# Pressure and the maximum zone-centre phonon frequency without LO shift of LiCoSeO (R3m)

This section determines the pressure at which the maximum zone-centre phonon frequency without LO shift of LiCoSeO (R3m) reaches 435.5 cm⁻¹, within 2.0 cm⁻¹. The question is answered by calculations with PBEsol in VASP. Calculations can be performed only at the following settings: 0, 1.5, 3, 4.5 and 6 GPa.

The starting point is 0 GPa, which gives 399.7 cm⁻¹. The search began at the edge of the range of settings, where the computed value proved too low. All remaining candidates lie on a single side, and among them 3 GPa is examined next, with a result of 415.5 cm⁻¹. A straight line fitted to the last two values meets the target at approximately 6.8 GPa. The run at 6 GPa, the setting closest to this estimate, returns 434.7 cm⁻¹. This agrees with the target within the tolerance, so no further calculation is required.